**Matching a target bulk modulus within crystals that contain platinum**

Which of 11 crystals that contain platinum comes to a bulk modulus of 45.06 GPa, give or take 8.00 GPa? To find out, WC calculations in SIESTA 5.4.2 are run for one candidate at a time. Earlier calculations have already provided the volume per atom of every candidate, summarised in the table that follows.

```
candidate,volume per atom (Å³)
Ti2Pt (antifluorite),18.51
PtTeS (F-43m),24.58
Ga2Pt (antifluorite),17.66
PdPt (P4/mmm),14.83
Al2Pt (antifluorite),17.50
Pd3Pt (Cu3Au type),14.72
Pt3Ru (Cu3Au type),14.68
Li2Pt (P6/mmm),13.38
PdPt3 (Cu3Au type),14.94
InPt3 (Cu3Au type),16.11
PtSn2 (fluorite),22.91
```

Among crystals that contain platinum, a larger volume per atom has generally gone together with a lower bulk modulus in earlier results, which helps to decide which candidate to try. The calculation for Ti2Pt, the first candidate, yields a bulk modulus of 148.17 GPa. That is too high, so a crystal with a larger volume per atom is chosen next: PtSn2, whose volume per atom is 22.91 Å³. It gives 104.28 GPa. The value is too high, which points to a larger volume per atom. The next choice, PtTeS at 24.58 Å³, yields 48.70 GPa. This result lies within the tolerance, and the crystal is the one sought.